## Tuning the band gap of TaVO5 (Pm) by pressure

Calculations with PBE in SIESTA are used to find the pressure at which the band gap of TaVO5 (Pm) comes to 0.78 eV, to within 0.01 eV. Calculations are available only at 0, 1.5, 3, 4.5 and 6 GPa.

Starting at 0 GPa, the calculation gives 0.73 eV.

A value that is too low at the very edge of the range leaves only one direction open. Accordingly, 3 GPa is tried next, with a result of 0.78 eV.

With this result inside the tolerance, the search is complete after two runs.